Calculations with r2SCAN (VASP) were used to establish which biaxial strain in the (001) plane brings the density of Pd2As (Cmc2_1) to 10.13 g/cm³, with a tolerance of 0.01 g/cm³. Only the settings -3.6, -2.4, -1.2 and 0 % were accessible in the calculations.

At −2.4 %, the initial value is 10.35 g/cm³.

Given that stretching a crystal usually lowers its density, and that the value so far is too high, the next setting is 0 %. It gives 10.13 g/cm³. With this value inside the tolerance, the search is complete.